The exercise asked which of 9 crystals that contain germanium had a minimum direct gap of 1.12 eV, within 0.05 eV. The minimum direct gap was calculated with HSE12 in VASP, one candidate at a time. The calculations started from structures that had been relaxed with HSE06.

Before any runs were made, the mean atomic mass of every candidate was available, and the table listed it.

```json
[
  {"candidate": "GeTe", "structure": "R3m", "mean atomic mass (u)": 100},
  {"candidate": "MgCu2GeSe2S2", "structure": "C2", "mean atomic mass (u)": 56},
  {"candidate": "MgBe3Ge4P8", "structure": "C2", "mean atomic mass (u)": 37},
  {"candidate": "Ge2Bi2Te5", "structure": "Cm", "mean atomic mass (u)": 133},
  {"candidate": "Ge2Bi2S5", "structure": "Cm", "mean atomic mass (u)": 80},
  {"candidate": "ZnCu2GeSe2S2", "structure": "C2", "mean atomic mass (u)": 61},
  {"candidate": "Ge2Bi2Se5", "structure": "Cm", "mean atomic mass (u)": 106},
  {"candidate": "CdCu2GeSe2S2", "structure": "C2", "mean atomic mass (u)": 67},
  {"candidate": "CaCu2GeSe2S2", "structure": "C2", "mean atomic mass (u)": 58}
]
```

The choice was guided by earlier results for crystals that contain germanium: among them, a higher mean atomic mass mostly came with a smaller minimum direct gap.

We began with Ge2Bi2S5 and obtained 1.21 eV.

The last value exceeded the target, so Ge2Bi2Se5, with its higher mean atomic mass of 106 u, was calculated next, giving 0.88 eV.

The last value fell short of the target, so GeTe, with its lower mean atomic mass of 100 u, was calculated next, giving 1.12 eV.

With the value inside the tolerance around the target of 1.12 eV, this crystal was the answer, found after three runs.